The question is which of 12 crystals of space group P1 that contain oxygen has an effective electron mass of 0.433 mₑ, within 0.010 mₑ. The effective electron mass is calculated with r2SCAN in GPAW, one candidate at a time.

The band gap of each candidate, known from earlier calculations, is listed below.

| candidate | band gap (eV) |
|---|---|
| LuScSiGeO7 | 5.226 |
| Ge2SnS5O | 2.019 |
| Ge2SnS4O2 | 1.868 |
| MgZnCdO3 | 1.502 |
| HfTi7O16 | 2.804 |
| Na4MgZnSi2O8 | 4.139 |
| AlIn5WO12 | 2.921 |
| Ge2SnS2O4 | 2.238 |
| SiGe3N4O2 | 3.862 |
| SiGeO4 | 5.064 |
| Si3GeN4O2 | 4.875 |
| Rb8SiGeO8 | 3.038 |

In crystals of space group P1 that contain oxygen, as earlier results show, the effective electron mass mostly rises with the band gap, being larger where the band gap is larger, and the choice follows this.

Starting with Si3GeN4O2, the result is 0.496 mₑ. Too high. Moving to a smaller band gap, the next candidate is Na4MgZnSi2O8 (4.139 eV), which gives 0.442 mₑ. The crystal sought is thus found, its value meeting the target of 0.433 mₑ within the tolerance.